**Adjustment of the density of Fe6NiPt (P4/mmm) by variation of the biaxial strain in the (110) plane**

The question is at which biaxial strain in the (110) plane the density of Fe6NiPt (P4/mmm) reaches 9.897 g/cm³, within 0.004 g/cm³. It is answered by MACE-MPA-0 calculations in MACE 0.3.16. The runs are restricted to -2.25, -1.5, -0.75 and 0 %.

The search is started at 0 %, where 9.809 g/cm³ results. Because stretching a crystal usually lowers its density, a value that is too low indicates on which side the next setting should lie. The setting -1.5 % was taken and yielded 9.877 g/cm³.

About -1.94 % is obtained as a linear estimate from the last two runs. -2.25 % is the nearest setting available, and 9.899 g/cm³ is found there. The result lies close enough to the target, and no further runs are needed. In total, three runs were made.